Searching films that contain selenium for a given electron affinity

We want to find, among 15 films that contain selenium, a crystal with an electron affinity of 4.12 eV, allowing 0.06 eV either way. The electron affinity is calculated one candidate after another with HISS in the unnamed plane-wave code. We start from structures that had already been relaxed with HSE06. For each candidate, the band gap has been calculated before, and we gather these values in the table below.

```
candidate,crystal structure,film,band gap (eV)
ZnInAsSe(11-20),R3m,4.2 Å,2.95
Cd3Hg2SeS4(100),I-4m2,6.3 Å,2.17
Zn2Cd2SeS3(11-20),R3m,4.0 Å,3.68
InHgPSe(11-20),R3m,8.4 Å,2.00
CdSn4Se5(110),I4/m,13.2 Å,1.06
CuBSe2(110),I-42d,3.7 Å,3.41
Ag2SiSe3(100),Cmc2_1,18.0 Å,2.39
SrAlGaSe4(100),P4/nbm,7.7 Å,3.83
Ba2HfSe4(100),I4/mmm,7.7 Å,1.88
Cd2SeS(110),I-42d,8.4 Å,2.81
Mg2ZnCdSe4(100),I-42m,8.9 Å,1.46
Mg2CdSeS2(010),Cmc2_1,3.6 Å,4.40
Pb5Te3Se2(11-20),R-3m,8.9 Å,1.61
La2SeNF(110),C2/m,11.4 Å,3.32
Zn3Hg2Se5(100),Imm2,8.2 Å,2.39
```

For films that contain selenium, earlier results indicate that band gap and electron affinity mostly run against each other. A larger band gap tends to mean a smaller value of electron affinity, and we let this steer the search.

We start with Cd3Hg2SeS4(100), for which the calculation gives 4.03 eV. We are below the target and therefore move to a smaller band gap. For InHgPSe(11-20), at 2.00 eV, we find 4.11 eV. This is the crystal we were looking for, and it took two runs to find it.